We want the pressure that brings the minimum optical phonon frequency of ZnGeN2 (R3m) to 111.77 cm⁻¹, give or take 0.50 cm⁻¹. Calculations with PBEsol, run in GPAW, are used to find it. Worth bearing in mind that runs are limited to 0, 5, 10 and 15 GPa.

Starting at 15 GPa, the result is 108.56 cm⁻¹. As the opening run used the end-most setting and the result was too low, the search can only go one way from here. 10 GPa gave 111.99 cm⁻¹. That is near enough to 111.77 cm⁻¹. Search finished after two runs. Exactly 111.77 cm⁻¹ would fall at about 10.32 GPa, interpolating between the runs.